The question is which pressure gives Ga2In3BN6 (P3m1) a lattice parameter a of 3.28 Å, allowing 0.01 Å. It is settled by PET-OMAD-S calculations in UPET. Of all possible settings, only 0, 2.5, 5 and 7.5 GPa are covered by calculations.

A first calculation at 2.5 GPa returns 3.25 Å.

At this point the value is too low. From physics, pressure usually shortens the lattice parameters, so 0 GPa comes next, with a result of 3.28 Å. At 0 GPa, with 3.28 Å, the target of 3.28 Å is met. The search took two runs.